### A target surface energy among films that contain copper

There are 10 candidates, all films that contain copper. The goal is a surface energy of 2.4 J/m², with a tolerance of 0.1 J/m². Calculations use EAM in LAMMPS 22 Jul 2025, one crystal at a time. Earlier calculations give the mean nearest-neighbour distance of each candidate:

| candidate | crystal structure | film | mean nearest-neighbour distance (Å) |
|---|---|---|---|
| Al4Cu3(100) | C2/m | 13.1 Å | 2.552 |
| NiCu2Ag(100) | I-4m2 | 5.5 Å | 2.577 |
| CoNiCu(010) | Imm2 | 7.0 Å | 2.497 |
| Ni2Cu3(001) | C2/m | 11.8 Å | 2.497 |
| NiCu2(010) | Immm | 10.6 Å | 2.505 |
| CuAu3(110) | P4/mmm | 6.1 Å | 2.624 |
| FeCu3(110) | P4/mmm | 7.2 Å | 2.523 |
| CuAu2(0001) | P-3m1 | 13.2 Å | 2.682 |
| Al2CuAg(110) | P4mm | 6.0 Å | 2.687 |
| Cu6Ag(001) | C2/m | 11.5 Å | 2.541 |

Earlier results cover films that contain copper. In these, the surface energy is mostly lower where the mean nearest-neighbour distance is larger. The search uses this as a guide. The first candidate is CuAu2(0001). Its surface energy comes out at 1.0 J/m². The result is too low. Next is FeCu3(110), with a smaller mean nearest-neighbour distance (2.523 Å). It gives 1.6 J/m². The result falls short of the target. So the search moves to a smaller mean nearest-neighbour distance, picking Ni2Cu3(001) (2.497 Å). The result is 2.9 J/m². The linear estimate calls for a mean nearest-neighbour distance near 2.507 Å. The closest remaining candidate is NiCu2(010), with 2.505 Å. The result is 2.5 J/m². This crystal fits the requirement. No further candidates are needed.